The lattice parameter c of ZnH6C2 (P2_1/c) depends on the pressure. Which pressure gives 7.50 Å, within 0.06 Å? HSE06+D3 calculations in VASP 6.6.1 are used to find out. Runs are available only at 0, 1, 2 and 3 GPa.

The search starts at 0 GPa. The result is 7.86 Å. The value so far is too high. Since pressure usually shortens the lattice parameters, the next setting is 2 GPa. It gives 7.30 Å. A straight line through the two latest runs meets the target at about 1.3 GPa. At 1 GPa, the nearest setting, the run gives 7.62 Å. Neither 1 GPa nor 2 GPa gives a result within the tolerance, though 7.50 Å lies between the two. The best available is 1 GPa, which gives 7.62 Å. Interpolating linearly gives about 1.4 GPa for the target.